**Density of LaNbAlPbO6 (F-43m) versus pressure: search for a target value**

We search for the pressure that brings the density of LaNbAlPbO6 (F-43m) to 8.3 g/cm³, within 0.1 g/cm³, using PBE calculations in VASP. Calculations are available only at 0, 5, 10 and 20 GPa.

The first run, at 0 GPa, gives 7.6 g/cm³. Because pressure raises the density, a value that is too low points to the next setting, 5 GPa. It gives 7.8 g/cm³. By linear estimate from the last two runs, the target lies at about 17.5 GPa. The run at 20 GPa, the nearest setting available, gives 8.3 g/cm³. The run at 20 GPa gives 8.3 g/cm³ and meets the target of 8.3 g/cm³, after three runs.